The task: among 10 crystals of three elements, find one with a minimum direct gap of 3.28 eV, within 0.10 eV. Each candidate takes an LDA calculation in CP2K, run one after another. We already have the mean atomic mass for all of them, as listed below.

| candidate | structure | mean atomic mass (u) |
|---|---|---|
| Zr2Pb3S7 | I4/mmm | 85.71 |
| SnPb3Te4 | P4/mmm | 156.34 |
| AlB2N3 | Fmm2 | 15.10 |
| Ga3BP4 | R3m | 42.98 |
| AlIn2As3 | I-4m2 | 80.23 |
| LaBiO3 | R3c | 79.18 |
| ZnMoO4 | I4_1/a | 37.55 |
| Ge2Pb3Te5 | R-3m | 140.49 |
| Y5InN6 | C2/m | 53.62 |
| Mg3ZnO4 | R-3m | 25.29 |

Earlier results for crystals of three elements show that those with a higher mean atomic mass mostly have a smaller minimum direct gap. We use this to guide the choice.

We start with Ga3BP4. Its minimum direct gap comes out as 0.80 eV. This lies below the target. A crystal with a lower mean atomic mass comes next, namely Mg3ZnO4 (25.29 u), and the result is 3.24 eV. So this is the crystal we wanted, found after two runs.